A target density of states near the Fermi level among films with (010) faces

Target: a density of states near the Fermi level of 0.44 states/eV per atom, with a tolerance of 0.03 states/eV per atom. Candidates: 11 films with (010) faces. Each is calculated in turn with PBEsol in Quantum ESPRESSO 7.5. For each candidate, the mean nearest-neighbour distance from earlier calculations is listed here.

| candidate | crystal structure | film | mean nearest-neighbour distance (Å) |
|---|---|---|---|
| Nb6AsP5(010) | Imm2 | 10.1 Å | 2.4774 |
| TiSi(010) | Cmmm | 12.4 Å | 2.6173 |
| Pd2RhIr(010) | C2/m | 8.1 Å | 2.6023 |
| InPt4Sb(010) | C2/m | 4.0 Å | 2.5473 |
| Ti3MoN2(010) | Imm2 | 6.2 Å | 1.9971 |
| Ta2W2Mo(010) | Cm | 4.5 Å | 2.5957 |
| MoP4(010) | C2/c | 11.1 Å | 2.2390 |
| PdPtSiGe(010) | Pmc2_1 | 18.3 Å | 2.4443 |
| ZrHf3N4(010) | C2/m | 6.4 Å | 2.1481 |
| TiW3(010) | Cmmm | 6.7 Å | 2.6855 |
| PdPtGe2(010) | P2_1/m | 5.5 Å | 2.4567 |

We choose candidates with one rule in mind: in earlier results for films with (010) faces, those with a larger mean nearest-neighbour distance mostly had a higher density of states near the Fermi level.

We start with MoP4(010). Its density of states near the Fermi level comes out as 0.50 states/eV per atom. The last value is too high. A smaller mean nearest-neighbour distance points to ZrHf3N4(010), at 2.1481 Å, which gives 0.43 states/eV per atom. That matches the target within the tolerance. This crystal is the one we were looking for.